BaSrZr2O6 (P4/mmm): biaxial strain in the (001) plane needed for a given volume per atom

Target: volume per atom of 12.98 Å³ for BaSrZr2O6 (P4/mmm), within 0.05 Å³. Setting to vary: biaxial strain in the (001) plane. Calculations with LDA in GPAW. The available settings are -4.5, -3, -1.5 and 0 %. Nothing in between can be run.

Initial setting -3 %. Got 13.28 Å³. The result is too high. From physics, stretching a crystal usually gives it more volume. So the search goes to -4.5 %. It gives 12.98 Å³. That is within the tolerance. We stop here.